One at a time, 8 crystals of three elements are calculated with MACE-MPA-0 in MACE 0.3.16 until one shows a maximum zone-centre phonon frequency without LO shift of 1081.4 cm⁻¹, within 30.0 cm⁻¹. The table below lists the mean atomic mass, already known, for each candidate.

| candidate | structure | mean atomic mass (u) |
|---|---|---|
| NiPt3Si4 | Pm | 94.5 |
| CoNi2Pt | Pmmm | 92.8 |
| Zr6NbN7 | R-3m | 52.7 |
| Mg2SeS | R-3m | 39.9 |
| Ni3Ag3Sn2 | P4mm | 92.1 |
| W3MoB8 | P3m1 | 61.2 |
| Ti7Al4Ru3 | P4mm | 53.3 |
| Si3SnO8 | P-4 | 27.6 |

For crystals of three elements, earlier results indicate that the maximum zone-centre phonon frequency without LO shift is mostly lower where the mean atomic mass is higher. The search uses this as a guide. For CoNi2Pt, the first candidate, the result is 232.8 cm⁻¹. With the result below the target, Si3SnO8 is chosen for its lower mean atomic mass of 27.6 u. It gives 1080.9 cm⁻¹. Since this is within the tolerance of the target value, this crystal is the one that was looked for, found after two runs.